### B (fcc): the volume per atom that gives a wanted pressure

Question: which volume per atom gives B (fcc) a pressure of -28 GPa, to within 2 GPa? Runs with the unnamed code at the LDA level settle it. Runs are available only at 5.469, 5.697, 6.152 and 6.38 Å³.

A first calculation at 6.152 Å³ yields -19 GPa.

So far the result is too high, and a smaller volume means a higher pressure. The search therefore moves to 6.38 Å³, with -27 GPa.

The result is within tolerance, which ends the search after two runs.